The goal is the strain along [001] under uniaxial stress at which SiGeO4 (Cmmm) has a band gap of 2.79 eV, to within 0.02 eV. Runs use LDA in FLEUR. Structure relaxation was done earlier, with PBE. Runs are only possible at the settings -1.5, 0, +1.5 and +3 %.

At 0 %, the calculation gives 2.63 eV. The value is too low. With a single point the direction is unclear, so we try +1.5 %, which gives 2.47 eV. A linear estimate from the last two points puts the target near −1.5 %. We run at −1.5 %, the closest setting, and get 2.79 eV. This matches the target of 2.79 eV within tolerance. The search stops after three runs.

The table below lists all runs described above, in the order in which they were made.

```
strain (%)  band gap (eV)
0                    2.63
1.5                  2.47
−1.5                 2.79
```